## Which biaxial strain in the (001) plane gives Pd3As (I-4) the wanted density

The density of Pd3As (I-4) was to be brought to 10.71 g/cm³, within 0.01 g/cm³, by choosing the biaxial strain in the (001) plane. Each run used r2SCAN in VASP 6.6.1. Runs were possible only at -2, -1, 0, +1 and +2 %.

A first calculation at +2 % returned 10.53 g/cm³. The last value came out too low. As stretching a crystal usually lowers its density, the appropriate side was clear, and 0 % produced 10.65 g/cm³.

A straight line through the two latest runs gave about -1.0 % for the target, so the next run was at -1 %, the closest available. It gave 10.71 g/cm³. The tolerance was met at this point, and the search for 10.71 g/cm³ was complete.

Below is the full sequence of runs, given in the order they were performed.

```
strain (%)  density (g/cm³)
2                     10.53
0                     10.65
-1                    10.71
```